The question taken up next concerns Al4AsP3 (P-4m2): which biaxial strain in the (001) plane gives it a mean nearest-neighbour distance of 2.396 Å, to within 0.001 Å? It is settled by calculations with GFN1-xTB in tblite. Calculations are available at 0, +0.75, +1.5 and +2.25 % and at no other settings.

At +0.75 %, the starting point, the result is 2.401 Å.
So far the result is too high. It is known that stretching a crystal usually moves its atoms apart, and this points the search toward 0 %. The value there is 2.396 Å.
Since this falls within the tolerance, the search is complete.